The goal is a minimum direct gap of 4.113 eV for NaBr (rock salt), with a tolerance of 0.004 eV. We vary the strain along [001] under uniaxial stress and calculate each case with PBEsol in VASP. Only a fixed set of settings can be run: -2, -1, 0, +1 and +2 %.

We start at +2 %. The result is 4.029 eV.

The opening run, at one extreme of the settings, fell short of the target. Because of this, only settings on one side are left. We try +1 % next and obtain 4.053 eV.

The last step went the right way but not far enough. The next run goes further, to 0 %, and gives 4.080 eV.

From the last two points, a straight line predicts the target at roughly -1.2 %. At -1 %, the nearest available setting, we get 4.095 eV.

The last two runs define a straight line. It meets the target at about -2.2 %, so we take the nearest setting, -2 %. The result is 4.111 eV.

That value is near enough to the target, so we stop after five runs.